Runs with LDA in the unnamed code are used to find the volume per atom at which NaCl (CsCl type) reaches a pressure of -4.0 GPa. A deviation of up to 0.2 GPa is accepted. Calculations are available only at 19.359, 20.189, 20.803, 21.048, 21.907 and 22.766 Å³.

The first run is at 21.907 Å³. It gives -3.4 GPa. A result that is too high calls for a change of setting. The change is chosen because a smaller volume means a higher pressure. 22.766 Å³ is taken next. It yields -4.0 GPa. The tolerance is met. The search took two runs in total.